### Setting the density of HfNiSiGe (Pm) through the choice of biaxial strain in the (001) plane

For HfNiSiGe (Pm), the biaxial strain in the (001) plane giving a density of 9.259 g/cm³ within 0.020 g/cm³ is located with PBEsol calculations in SIESTA. Runs exist for -2.4, -1.2, 0, +1.2 and +2.4 % and for no other setting.

At 0 %, the first run yields 9.151 g/cm³.

As stretching a crystal usually lowers its density and the result so far is too low, the search moves to −1.2 %, giving 9.271 g/cm³.

This is within tolerance of the target, and the search ends.

Exactly 9.259 g/cm³ corresponds, by interpolation between runs, to about −1.08 %.